### Finding the share of N replaced by C at which Li2MnN2 (P-3m1) reaches a target maximum gap near the Fermi level

Calculations with r2SCAN in VASP are used to find the share of N replaced by C that brings the maximum gap near the Fermi level of Li2MnN2 (P-3m1) to 0.633 eV, within 0.030 eV. Calculations can be done at 0, 4.17, 6.25 and 12.5 % and at no other setting.

Starting at 4.17 %, the result is 0.725 eV. The result exceeds the target, and a single run gives no direction. A second run at 12.5 % yields 0.557 eV. By a linear estimate from the last two runs, the target lies at about 8.7 %. The next run is at 6.25 %, the nearest available setting, and gives 0.643 eV. The result lies close enough to 0.633 eV, so the search stops after three runs.